Which of 10 gold-doped crystals that contain titanium has a change in volume per atom of -0.32 %, within 0.05 %? I calculated the change in volume per atom with r2SCAN in the unnamed code, one candidate at a time.

The table below lists the distance to the site's neighbours for every candidate, taken from earlier calculations.

| candidate | crystal structure | defect | mean distance to neighbours (Å) |
|---|---|---|---|
| TiPt3 | P6_3/mmc | Au-doped, cell of 32 atoms | 2.7944 |
| TiO2 | I4_1/amd | Au-doped, cell of 30 atoms | 2.0467 |
| Ti2AlPt2P | R3m | Au-doped, cell of 24 atoms | 2.6326 |
| PbTiO3 | P4mm | Au-doped, cell of 40 atoms | 2.0428 |
| Ti2Pt2SiGe | P-4m2 | Au-doped, cell of 48 atoms | 2.6038 |
| Ti | hcp | Au-doped, cell of 36 atoms | 2.9016 |
| Ti2MnNiO6 | R3 | Au-doped, cell of 40 atoms | 2.4913 |
| Ti2Pd | I4/mmm | Au-doped, cell of 27 atoms | 2.7591 |
| SrTiO3 | I4/mcm | Au-doped, cell of 40 atoms | 2.0434 |
| TiPd3 | P6_3/mmc | Au-doped, cell of 48 atoms | 2.7842 |

In earlier results for gold-doped crystals that contain titanium, a larger distance to the site's neighbours is mostly paired with a smaller change in volume per atom. I used that pattern to decide which candidate to try. I started with Au-doped Ti2AlPt2P, which gives 1.16 %. That is too high, so next comes a crystal with a larger distance to the site's neighbours: Au-doped Ti, with 2.9016 Å. It gives -0.29 %. So this is the crystal the search was meant to find.